Which share of Ge replaced by C gives Si4Ge3Sn (P3m1) a volume per atom of 20.15 Å³, to within 0.50 Å³? Calculations with MACE-MPA-0 in MACE are used to find out. Consider only 0, 33.3, 83.3 and 100 %, since runs at any other setting are not possible here.

A first calculation at 100 % gives 13.37 Å³. The first value is too low, and it was obtained at an end of the range. Only one direction is left. Setting 33.3 % gives 20.47 Å³. This meets the target of 20.15 Å³ within the tolerance. The search ends after two runs.